## Screening crystals of space group I4mm that contain sulfur for a target mean nearest-neighbour distance

Among 11 crystals of space group I4mm that contain sulfur, we look for one with a mean nearest-neighbour distance of 2.666 Å within 0.020 Å, calculating candidates one at a time with PBEsol in VASP 6.6.1. Each candidate's mean atomic mass, already known, is listed in the table.

```
candidate	mean atomic mass (u)
ZrHf3Si4S4	72.27
MgSnPb3S5	92.49
Cd4PbSe2S3	91.10
Pb5TeSe2S2	138.57
Cd3TeSeS	95.98
ZrMoS5	49.64
Mg2SnSe2S	59.55
LaYCuS4	59.94
Ca3MnReS7	48.82
YScV2Si4S4	39.69
Ta4SeS3N4	79.58
```

The choice uses the trend found earlier for crystals of space group I4mm that contain sulfur: a higher mean atomic mass mostly comes with a larger mean nearest-neighbour distance.

First, ZrHf3Si4S4 is calculated, giving 2.573 Å.

This is too low, so a crystal with a higher mean atomic mass follows: Cd4PbSe2S3 (91.10 u), which gives 2.679 Å.

This result is within tolerance of the target, so this is the crystal sought.